We look for the biaxial strain in the (010) plane at which the band gap of MgWO4 (P2/c) reaches 3.721 eV within 0.003 eV, and answer this with r2SCAN calculations in VASP. The available settings are -3, -2, -1 and 0 %, and no others.

A first calculation at 0 % gives 3.728 eV.

A first result above the target at the outermost setting leaves only one direction open. The search therefore turns to -1 % and finds 3.721 eV.

The result of 3.721 eV at -1 % satisfies the target, and we end the search after two runs.